Screening crystals that contain sulfur by band gap

The task was to find, among 10 crystals that contain sulfur, one whose band gap was 1.4 eV within 0.1 eV. Candidates were calculated one at a time with WC in Elk 10.4.9. All structures had first been relaxed with r2SCAN.

For guidance, the mean atomic mass was already available for every candidate, as listed.

```
candidate,structure,mean atomic mass (u)
Ni3Pb2S2,R-3m,93.5
ZnCd3S4,P-43m,66.4
Cu2S,Pn-3m,53.1
CdHgSeS,P3m1,106.0
Cd2Pb2TeSeS2,Amm2,113.7
Be4SeS3,P-43m,26.4
Cd5PbSe3S3,P3m1,91.9
Cd2SeS,P3m1,84.0
Sn2SeS3,R-3m,68.8
ScCuTeS,Pmm2,67.0
```

In earlier results for crystals that contain sulfur, the band gap was mostly smaller when the mean atomic mass was higher. The candidates were chosen with this in mind. The first candidate was Sn2SeS3, with a band gap of 0.7 eV. The result was below the target, so Cu2S came next, at a lower mean atomic mass of 53.1 u. It gave 1.4 eV. With this result the crystal was identified, and the search was complete.